For Ca3SbN (Pm-3m), find the pressure that gives a minimum optical phonon frequency of 116.44 cm⁻¹, to within 0.60 cm⁻¹. You compute each setting with PBEsol in Quantum ESPRESSO. You can run the calculation only at 0, 1.5, 3 and 4.5 GPa.

You start at 0 GPa and obtain 108.19 cm⁻¹. The first value is too low, and the setting behind it already lies at the edge of the range. The remaining candidates all lie on one side, and 1.5 GPa comes next. It yields 112.80 cm⁻¹.

A straight line through the last two runs reaches the target at about 2.7 GPa. The nearest available setting is 3 GPa, which gives 116.57 cm⁻¹. This lies within the tolerance, so the search stops.